Among 10 crystals of space group Pmc2_1, we search for one whose longitudinal speed of sound equals 3.669 km/s to within 0.100 km/s. Each candidate is calculated in turn with SevenNet-l3i5 in SevenNet 0.13.0. We start from the mean atomic mass of the candidates, which is known and listed here.

```
candidate,mean atomic mass (u)
Zr2S3O,49
Mg3ZnSi2O8,23
NaInSnO4,46
La4Se3SO2,86
Pt4SiGe,147
Ni3IrSi4,60
NiPdSn2,101
GaAlSb2,85
Ru2SiP,65
Na2SrCdSb2,82
```

Earlier results for crystals of space group Pmc2_1 show that those with a higher mean atomic mass mostly have a lower longitudinal speed of sound. This trend guides the choice among the candidates.

We begin with Zr2S3O, for which the calculation gives 6.021 km/s.

As the value is too high, the next candidate should have a higher mean atomic mass. For NiPdSn2, with 101 u, the calculation gives 3.511 km/s.

From a linear estimate based on the last two results, the target should lie at a mean atomic mass near 98 u. The nearest remaining candidate, La4Se3SO2 at 86 u, gives 3.763 km/s.

This crystal is therefore the one being looked for, and the search stops.